We have 12 crystals of space group C2/m that contain nitrogen, and we want the one whose effective electron mass comes to 0.597 mₑ, give or take 0.010 mₑ. Each candidate gets its own r2SCAN calculation in VASP. Each candidate's band gap is already known from earlier calculations, and the table collects them:

```
candidate    band gap (eV)
Y3Al4N7                1.6
Y2Sc2GaN5              0.9
Y2Sc2InN5              1.2
YScGaN3                1.1
YAl2InN4               2.4
YGaN2                  2.0
ScGaIn2N4              1.3
Y6ScInN8               0.9
ScAl4InN6              2.9
ScIn2BN4               0.6
YSc2Al2N5              1.2
YSc4AlIn2N8            1.6
```

We can use a trend from earlier results: among crystals of space group C2/m that contain nitrogen, the band gap and the effective electron mass mostly rise together. So when the effective electron mass should be larger, we pick a candidate whose band gap is larger.

Our first choice is YAl2InN4, and we get 0.519 mₑ. With the value below the target, ScAl4InN6 is tried next for its larger band gap of 2.9 eV. The result is 0.601 mₑ. That settles it: this is the crystal we were looking for, found after two runs.